The aim is to find, among 12 films that contain tellurium, a crystal whose electron affinity is 3.84 eV to within 0.03 eV. Candidates are calculated one after another using PBE in GPAW. The structures used here are those obtained from an earlier relaxation with PBEsol. The band gap of each candidate is known from earlier calculations and is listed below.

| candidate | crystal structure | film | band gap (eV) |
|---|---|---|---|
| HgZnTe2(11-20) | R3m | 8.9 Å | 1.19 |
| Te8Se(100) | C2 | 11.1 Å | 0.60 |
| Mg4TeSeS2(11-20) | P3m1 | 8.4 Å | 2.50 |
| CdTe(110) | zinc blende | 13.8 Å | 1.32 |
| ZnCd3HgTe5(010) | Cm | 6.8 Å | 1.47 |
| Ge2TeS(11-20) | R3m | 6.0 Å | 0.60 |
| Pb3TeSe2(010) | P2_1/m | 8.8 Å | 0.93 |
| ZnCdTeSe(11-20) | P3m1 | 6.4 Å | 1.95 |
| Hg3Te2Se(11-20) | P3m1 | 4.5 Å | 1.42 |
| Os3Te2Se4(001) | – | 9 Å, Te at the surface | 0.21 |
| CsInTe3(010) | P2_1/c | 19.9 Å | 1.11 |
| LiScTe2(11-20) | R3m | 9.2 Å | 0.83 |

Among films that contain tellurium, a larger band gap has in earlier results mostly gone together with a smaller electron affinity. The search makes use of this tendency. The search starts with Hg3Te2Se(11-20), and the result is 3.53 eV. Since the value falls short of the target, the next candidate has a smaller band gap. This is LiScTe2(11-20) (0.83 eV), which yields 3.83 eV. This is the crystal that was sought, and the search ends here.